Goal: a minimum direct gap of 2.28 eV for HfS2 (CdI2 type), within 0.03 eV, by varying the pressure. All runs use G0W0@PBE in ABINIT 10.8.3. Structure relaxation was done separately, with HSE06+D3. Each run must use one of the following settings: 0, 2, 4 and 8 GPa.

Run 1 at 0 GPa: 2.95 eV.

Result of the first run, at the edge of the range: too high. The search therefore moves to the only side left and runs 4 GPa, obtaining 2.61 eV.

A straight line through the last two runs reaches the target at about 7.9 GPa. The nearest available setting, 8 GPa, gives 2.30 eV.

That is close enough to 2.28 eV, and no further runs are made.

The following table gives every run in order of execution.

```
pressure (GPa)	minimum direct gap (eV)
0	2.95
4	2.61
8	2.30
```